I look for a volume per atom of 33.80 Å³, within 0.80 Å³, among 14 crystals that contain bismuth. The calculations are done with PBE in VASP 6.6.1, one crystal at a time. Each candidate comes with a known mean atomic mass, given in this table.

| candidate | mean atomic mass (u) |
|---|---|
| Sc3GeBi6 (Fm-3m) | 146.1 |
| Sn2Bi (I4/mmm) | 148.8 |
| InBiO2 (R-3m) | 88.9 |
| BiAsS (P6_3/mmc) | 105.3 |
| Be3Bi2 (P6/mmm) | 89.0 |
| Si2BiTe2 (P4/mmm) | 104.1 |
| FeBiO4 (F-43m) | 54.8 |
| BiBrO (P4/nmm) | 101.6 |
| SmBiH3 (cubic perovskite) | 72.5 |
| TaBi2O5 (I4mm) | 84.9 |
| CdBiO4 (P4/mmm) | 64.2 |
| BiSe4 (P4mm) | 105.0 |
| GeBi2 (rutile) | 163.5 |
| NaHf3NbBi3 (Pm-3m) | 159.8 |

Within crystals that contain bismuth, earlier results point to a trend: the mean atomic mass and the volume per atom mostly increase together. I choose the next candidate with this in mind. The first candidate is TaBi2O5. It gives 15.96 Å³. That is too low, so I turn to a crystal with a higher mean atomic mass: NaHf3NbBi3, at 159.8 u. It gives 26.28 Å³. The result is too low. The next candidate should have a higher mean atomic mass, so I take GeBi2, with 163.5 u, and obtain 33.33 Å³. This is near enough to 33.80 Å³, and I take this crystal as the one sought.